# Biaxial strain in the (0001) plane needed to reach a target volume per atom in Si7GeSn2 (R3m)

We look for the biaxial strain in the (0001) plane at which the volume per atom of Si7GeSn2 (R3m) equals 21.9 Å³, allowing a tolerance of 0.1 Å³. The answer comes from calculations with PET-OMAD-S in UPET. For this question, results exist at -3, -1.5, 0, +1.5 and +3 % only.

At 0 %, the starting point, the result is 22.9 Å³.

Because stretching a crystal usually gives it more volume, a result that is too high tells us which side to search on. The next run uses −3 % and gives 21.9 Å³. Since this lies within the tolerance, the search is finished.